I wanted to find the biaxial strain in the (001) plane at which Zr2Ni (I4/mcm) has a density of states near the Fermi level of 1.058 states/eV per atom (tolerance 0.007 states/eV per atom), so I ran CP2K 2026.2 with LDA at several settings. I can't choose the setting freely. The runs can be done at -2.4, -1.2, 0, +1.2 and +2.4 % and at no other values.

At −1.2 %, the first result was 0.934 states/eV per atom.

The result fell short of the target. I needed a second point to find the direction, so I tried +1.2 %. That gave 1.013 states/eV per atom.

A linear estimate from the two latest runs gives about +2.6 %. The nearest available setting is +2.4 %, and there the result was 1.060 states/eV per atom.

That falls within the tolerance, so I did not need further runs. It took three runs in all.